Search of crystals that contain niobium for a crystal of given volume per atom

This brief looks among 12 crystals that contain niobium for one with a volume per atom of 15.9 Å³, with a tolerance of 0.2 Å³. Runs use PBEsol+D3(BJ)+ATM in GPAW, one candidate at a time. Below, I list the known mean atomic mass of every candidate.

| candidate | structure | mean atomic mass (u) |
|---|---|---|
| SrNbO3 | cubic perovskite | 45.7 |
| NbRh | P4/mmm | 97.9 |
| NbRu3 | Cu3Au type | 99.0 |
| Ti3Nb | Cu3Au type | 59.1 |
| NbCo2 | cubic Laves | 70.3 |
| TiNb | Cmmm | 70.4 |
| NbRu | Cmmm | 97.0 |
| NbW | Cmmm | 138.4 |
| Nb3In | Pm-3n | 98.4 |
| Nb3Sn | Pm-3n | 99.4 |
| NbB2 | P6/mmm | 38.2 |
| NbRu | CsCl type | 97.0 |

Within crystals that contain niobium, earlier results link a higher mean atomic mass to a larger volume per atom in most cases. I let this steer the search.

1. My first run is for NbRu3. The volume per atom is 14.0 Å³.
2. That is too low, so I turn to a crystal with a higher mean atomic mass: NbW, at 138.4 u. It gives 16.0 Å³.

This crystal meets the target, which ends the search after two runs.